This section looks at the density of Ru (hcp). We look for the biaxial strain in the (10-10) plane where it equals 12.213 g/cm³, within 0.030 g/cm³. All runs use GFN1-xTB in tblite 0.8.0. The runs are limited to -1.5, -0.75, 0, +0.75 and +1.5 %.

The first run is at +1.5 %. It gives 11.677 g/cm³. The result was too low, so the setting had to change. From physics, stretching a crystal usually lowers its density. This points to 0 %, which gave 11.942 g/cm³.

A straight line through the last two runs reaches the target at about −1.53 %. The nearest setting we can use is −1.5 %. It gives 12.210 g/cm³. That is close enough to the target of 12.213 g/cm³. The search stops here.

Every run from the steps above appears in the table below, with the first run at the top.

```
strain (%)  density (g/cm³)
1.5                  11.677
0                    11.942
−1.5                 12.210
```